Matching a wanted maximum zone-centre phonon frequency without LO shift within crystals that contain tungsten

The aim is to find, among 12 crystals that contain tungsten, a crystal with a maximum zone-centre phonon frequency without LO shift of 397.3 cm⁻¹, accepted within 10.0 cm⁻¹. Each candidate is calculated separately with r2SCAN, using GPAW.

Previous calculations have determined the volume per atom of each candidate. These values are collected in the table below.

```
candidate  structure  volume per atom (Å³)
NiW2        fluorite                15.764
WMo        CsCl type                15.817
ReW             Cmmm                15.351
WP           WC type                14.503
TiAl6W        P4/mmm                15.167
WGe          WC type                15.881
AgW        CsCl type                16.351
AlNi2W       Heusler                12.645
PtW2        fluorite                18.413
WGe2          I4/mmm                15.057
WSi2          P6_222                13.403
WSi2          I4/mmm                13.480
```

The choice of candidates is guided by earlier results for crystals that contain tungsten: there, a larger volume per atom mostly comes with a lower maximum zone-centre phonon frequency without LO shift.

1. The first candidate is WGe, with a calculated maximum zone-centre phonon frequency without LO shift of 272.9 cm⁻¹.
2. Because the value is too low, the search turns to WP, which has a smaller volume per atom (14.503 Å³). The calculation gives 402.9 cm⁻¹.

This value matches 397.3 cm⁻¹ within the tolerance, so this crystal is the one that was looked for.